### Search over biaxial strain in the (100) plane for a target minimum direct gap in SnSe (Pnma)

We search for the biaxial strain in the (100) plane at which the minimum direct gap of SnSe (Pnma) reaches 0.506 eV within 0.020 eV, computing each run with rev-vdW-DF2 in VASP. The setup permits runs at -2.4, -1.2, 0, +1.2 and +2.4 %. No intermediate or further settings enter the calculation.

At 0 %, the first calculation yields 0.724 eV. We are above the target and do not yet know the direction, so we probe -2.4 %. The result is 0.501 eV. This lies within the tolerance, and the search ends after two runs. Interpolating between the runs, we place exactly 0.506 eV at about -2.35 %.